# Ti3CrMo2N6 (P-6): adjusting biaxial strain in the (0001) plane to reach a set mean nearest-neighbour distance

At what biaxial strain in the (0001) plane does Ti3CrMo2N6 (P-6) have a mean nearest-neighbour distance of 1.982 Å, within 0.002 Å? PBEsol runs in VASP 6.6.1 are used to find out. At -1.5, -0.75, 0, +0.75 and +1.5 % a run is possible, and at no other setting.

The first run, at 0 %, gives 1.987 Å. So far the result is too high, and stretching a crystal usually moves its atoms apart. That points to −1.5 %, which gives 1.970 Å. Drawing a straight line through the last two results puts the target at about −0.44 %. The run at −0.75 %, the nearest setting, gives 1.978 Å. No setting hits the target. −0.75 % and 0 % are neighbours, and 1.982 Å lies between their results, but neither result is within the tolerance. Closest is −0.75 %, with 1.978 Å. A straight line between the two reaches 1.982 Å at about −0.42 %.